For MnCO3 (R-3c), I want to know at which biaxial strain in the (0001) plane the density equals 3.61 g/cm³ to within 0.01 g/cm³. I run UPET with PET-OMat-S at a series of settings to find out. I have set up calculations at -3, -2, -1 and 0 % only. Settings between these values are not possible.

My first calculation was at −1 %. The result is 3.58 g/cm³.

The value so far was too low. Since stretching a crystal usually lowers its density, I moved to −2 %, on the side this points to, and obtained 3.61 g/cm³.

That is close enough to the target of 3.61 g/cm³, and the search ends here.